# Finding the strain along [010] under uniaxial stress that gives GeSn3O8 (P2) a chosen minimum direct gap

Calculations with PBE, run in SIESTA 5.4.2, can tell us at which strain along [010] under uniaxial stress the minimum direct gap of GeSn3O8 (P2) comes to 0.54 eV, within a tolerance of 0.01 eV. It helps to keep in mind that the calculations cover just -1, 0, +1 and +2 %, and nothing beyond these settings.

At +2 %, the starting point, the result is 0.46 eV. The first run already used a setting at one end of the available range, and its result came out too low. That leaves only settings on one side to try, so the next run uses +1 %. It gives 0.51 eV. Following a straight line through the latest two runs leads to roughly +0.4 %. At 0 %, the closest setting, the value is 0.54 eV. This is close enough to the target of 0.54 eV, so the search stops after three runs.